Among 10 crystals of space group Pm that contain germanium, the target is a Debye temperature of 317 K to within 10 K. Calculations use PET-OMAD-S in UPET and treat one candidate at a time. The candidates and their volumes per atom, as obtained in earlier calculations, are as follows.

```
candidate   volume per atom (Å³)
Ti3TaSi3Ge                  14.9
Pd4SiGe3                    15.5
Hf2Si3GeN8                  12.5
ZrPt3Si3Ge                  15.7
Si3Ge2SnN8                  12.0
Si7GeC8                     10.5
HfSi4GeN8                   11.8
Ge2TeSe                     24.7
Si2Ge3SnN8                  12.2
PdPt3Ge4                    16.1
```

The search draws on a trend seen earlier for crystals of space group Pm that contain germanium: a larger volume per atom mostly comes with a lower Debye temperature.

The first candidate is PdPt3Ge4, with a Debye temperature of 270 K. Too low. Next is Pd4SiGe3, whose volume per atom is smaller at 15.5 Å³. Result: 315 K. The search therefore ends: this is the crystal sought.